**Screening of crystals that contain tungsten for a target linear thermal expansion coefficient at 300 K**

We sought, among 17 crystals that contain tungsten, a crystal with a linear thermal expansion coefficient at 300 K of 6.9 ×10⁻⁶/K, within 0.3 ×10⁻⁶/K. The linear thermal expansion coefficient at 300 K was calculated for one candidate at a time with PET-OMAD-S in UPET 0.3.1.

Each candidate's bulk modulus is already known from earlier calculations, and the values are tabulated as follows.

```
candidate     structure  bulk modulus (GPa)
RuWSi      half-Heusler               235.4
RuWGe2          Heusler               218.5
BaWO4            I4_1/a                60.3
V2RuW           Heusler               247.7
Al5W             P6_322               140.8
TaW7              Im-3m               279.7
TaW               Fd-3m               234.3
Nb3W              Fm-3m               176.4
TiWN2             P-6m2               303.2
Ni4W               I4/m               240.1
NbW2             I4/mmm               241.6
NbW3              Fm-3m               257.5
TaW2Mo            F-43m               260.4
CuW              P4/nmm               214.8
WMoC2             P-3m1               358.9
TaW           CsCl type               232.3
WB             I4_1/amd               312.7
```

Earlier results for crystals that contain tungsten show that those with a higher bulk modulus mostly have a smaller linear thermal expansion coefficient at 300 K, and this trend was used to guide the choice of candidates.

1. The calculation for CuW, the first candidate, gives 8.5 ×10⁻⁶/K.
2. This is too high, so a crystal with a higher bulk modulus was chosen next: TaW2Mo, with a bulk modulus of 260.4 GPa. It gives 5.1 ×10⁻⁶/K.
3. From the last two results, a linear estimate gives a bulk modulus of approximately 236.3 GPa. Among the candidates not yet calculated, RuWSi (235.4 GPa) is nearest, and its value is 6.9 ×10⁻⁶/K.

This crystal meets the requirement, and no further candidates were examined.